Search for the biaxial strain in the (0001) plane that yields a target minimum direct gap in WMoTe4 (P-6m2)

The biaxial strain in the (0001) plane required for the minimum direct gap of WMoTe4 (P-6m2) to reach 1.009 eV, within a tolerance of 0.010 eV, is located by a series of LDA runs in GPAW. All calculations were carried out on structures previously relaxed with rev-vdW-DF2. Only the settings -2.4, -1.6, -0.8 and 0 % were accessible to the calculations.

An initial run at 0 % yields 0.913 eV. The value from the first run at an extreme setting was found to be too low, which left settings on one side only. -0.8 % was taken next and gave 0.977 eV. The previous step brought the value closer to the target without reaching it. Continuing to -1.6 % gives 1.044 eV. No setting meets the tolerance. The neighbouring settings -1.6 % and -0.8 % give results either side of the target of 1.009 eV, but neither lies close enough. The nearer is -0.8 %, with 0.977 eV, and a straight line between the two results reaches 1.009 eV at about -1.18 %.